Adjusting share of Cd replaced by Hg to reach a chosen density in CdO (rock salt)

Target: a density of 10.980 g/cm³ for CdO (rock salt), within 0.200 g/cm³. To get there, the share of Cd replaced by Hg is changed and each run is calculated in SIESTA with LDA. Runs can be done only at 0, 25, 50, 75 and 100 %.

First run at 100 %: 13.172 g/cm³. Too high on the first run, which already used an extreme setting. The remaining choices all lie on one side. Trying 75 %: 12.070 g/cm³. Straight-line estimate: 50 %. The run at 50 %, nearest to it, yields 10.920 g/cm³. That meets the target: 50 %, with 10.920 g/cm³, after three runs.